The target was a maximum zone-centre phonon frequency without LO shift of 354.69 cm⁻¹, within 20.00 cm⁻¹, and the candidates were 13 crystals that contain titanium. I calculated them one at a time with SevenNet-l3i5 in SevenNet 0.13.0. Earlier calculations had given the volume per atom for every candidate, listed below.

| candidate | structure | volume per atom (Å³) |
|---|---|---|
| ZrTi3Se8 | C222 | 23.263 |
| Ba2TiSnSe6 | P4/mmm | 28.833 |
| Ba3ZrTi2S9 | P4mm | 23.843 |
| TiCo6SiGe5 | P6mm | 12.798 |
| TiPbTeO2 | P4/mmm | 19.095 |
| TiAlPtRu | P4mm | 14.881 |
| Gd2TiAlO6 | P4/mmm | 11.176 |
| TiNbGe2 | R-3m | 17.672 |
| CsRbTiCl6 | F-43m | 31.465 |
| Zr2TiWSi4 | Pm | 16.072 |
| Ti2Cr2C3 | C2/m | 10.480 |
| SrHfTi2O6 | P4/mmm | 11.613 |
| TiAl | P4/mmm | 16.222 |

In earlier results for crystals that contain titanium, the maximum zone-centre phonon frequency without LO shift was mostly lower when the volume per atom was larger, which I used to pick the next candidate.

The search began with Gd2TiAlO6, for which I got 780.70 cm⁻¹.

Too high, so I moved to a larger volume per atom and tried ZrTi3Se8, whose volume per atom is 23.263 Å³. The result was 255.51 cm⁻¹.

From a linear estimate based on the last two results, the target corresponded to a volume per atom of roughly 20.980 Å³. The closest remaining candidate was TiPbTeO2, at 19.095 Å³, which gave 294.98 cm⁻¹.

A straight line through the last two results put the target at a volume per atom of about 12.790 Å³. Of the crystals left, TiCo6SiGe5 came nearest (12.798 Å³), and it gave 343.78 cm⁻¹.

Since that was close enough to 354.69 cm⁻¹, this crystal was the one sought.